## A worked search: volume per atom across crystals that contain gallium

Our question: which of 11 crystals that contain gallium has a volume per atom of 29.9 Å³, within 0.8 Å³? We calculate the volume per atom for one candidate at a time, with PBE in VASP 6.6.1. The mean atomic mass needs no new calculation. Here are the known values for all candidates.

```
candidate            mean atomic mass (u)
GdGa2Ni (Cmmm)                      88.85
YSc2GaN4 (P4/mmm)                   38.07
Ga2Co21C6 (Fm-3m)                   49.97
Ga3In4Sb7 (R3m)                    108.63
AlGaIn2S6 (Cm)                      51.87
AlGa2InO6 (R3)                      37.72
La8MnGa3 (P6_3mc)                  114.62
GaInCdSe4 (I-4)                     87.55
Al4GaP5 (I-4)                       33.25
Dy2Ga7Co3Ge2 (Cmcm)                 81.08
Al2GaInAsP3 (Pmm2)                  50.79
```

We can use a trend seen in crystals that contain gallium. Those with a higher mean atomic mass mostly have a larger volume per atom.

We start with GaInCdSe4. The result is 28.4 Å³. To bring the value up, the next candidate has a higher mean atomic mass: GdGa2Ni (88.85 u). The result is 18.6 Å³. The value for GdGa2Ni went the wrong way. A rule of thumb is only a tendency. Clearly the mean atomic mass is not the whole story. We keep searching. With the result below the target, the search moved to La8MnGa3, whose mean atomic mass is higher at 114.62 u, and obtained 29.5 Å³. This crystal is the one we were looking for.